This search looks for the strain along [010] under uniaxial stress that gives Si2N2O (Cmc2_1) a band gap of 4.960 eV, within 0.006 eV. Each run is a calculation with PBE in VASP 6.6.1. Runs were possible at a fixed set of values, namely -2.4, -1.2, 0, +1.2 and +2.4 %.

The first run, at +2.4 %, gives 4.849 eV. The first result, from an end of the range, was too low. All remaining settings lie on one side of it. The next choice is 0 %. That run returns 4.920 eV. The last two runs define a straight line. It hits the target at roughly −1.4 %. At −1.2 %, the nearest setting, the value is 4.944 eV. A linear estimate from the last two runs puts the target near −2.0 %. We run at −2.4 %, the nearest setting. The result is 4.962 eV. It lies within the tolerance of the target. No further run is needed.